We want the effective hole mass of W3MoSe6S2 (Pm) at 0.70 mₑ, within 0.01 mₑ, and need the strain along [010] under uniaxial stress that gets us there. Method: GFN1-xTB, program: tblite 0.8.0. The available settings are limited to 0, +1.5, +3 and +4.5 %, and the answer must be sought among these.

Run 1 at 0 % gives 0.78 mₑ. Since the first run already used an extreme setting and its value was too high, the search can only move one way. +1.5 % is next and gives 0.73 mₑ. Going by a linear estimate, about +2.4 %. The nearest setting is +3 %, giving 0.70 mₑ. That is within the tolerance, so the search stops here after three runs.